### Crystals that contain sulfur screened for minimum direct gap

Which of 12 crystals that contain sulfur has a minimum direct gap of 0.94 eV, within 0.10 eV? The minimum direct gap is calculated with RPBE+D3 in GPAW, one candidate at a time.

We start from earlier calculations of the mean nearest-neighbour distance. The table gives it for every candidate.

| candidate | mean nearest-neighbour distance (Å) |
|---|---|
| Ga4TeSe2S (P3m1) | 2.4870 |
| MgS (rock salt) | 2.5952 |
| Zn2SeS (P-4m2) | 2.3755 |
| Mg2SeS (P-4m2) | 2.4817 |
| GaInS2 (P6_3mc) | 2.4635 |
| Bi2Te2S (R3m) | 2.9899 |
| ZnS (wurtzite) | 2.3352 |
| Cd2SeS (P-4m2) | 2.5814 |
| Li3PS4 (I-42m) | 2.2013 |
| Sb2Te2S (R3m) | 2.9158 |
| Ga2SeS (P-3m1) | 2.4322 |
| In2SeS (P-3m1) | 2.6151 |

The choice is guided by earlier results. For crystals that contain sulfur, a larger mean nearest-neighbour distance mostly means a smaller minimum direct gap. The first candidate is Bi2Te2S. Its minimum direct gap comes out at 0.79 eV. Below target. We move to a smaller mean nearest-neighbour distance and calculate Sb2Te2S, at 2.9158 Å. This gives 0.58 eV. Contrary to the rule of thumb, Sb2Te2S moved the result away from the target. The mean nearest-neighbour distance does not account for everything. More candidates follow. Since the result is too low, the next choice is In2SeS, with a smaller mean nearest-neighbour distance of 2.6151 Å. The calculation gives 0.52 eV. The result for In2SeS moved away from the target, against the rule of thumb. So the mean nearest-neighbour distance is not all that counts. The search continues. Since the result is too low, the next choice is Ga4TeSe2S, with a smaller mean nearest-neighbour distance of 2.4870 Å. The calculation gives 0.68 eV. A linear estimate from the last two results points to a mean nearest-neighbour distance of about 2.2788 Å. The closest candidate left is ZnS, with 2.3352 Å. Its result is 2.36 eV. Drawing a straight line through the last two points gives a mean nearest-neighbour distance near 2.4635 Å. GaInS2, at 2.4635 Å, is the nearest remaining choice. It yields 0.93 eV. This crystal meets the target. No further candidates are needed.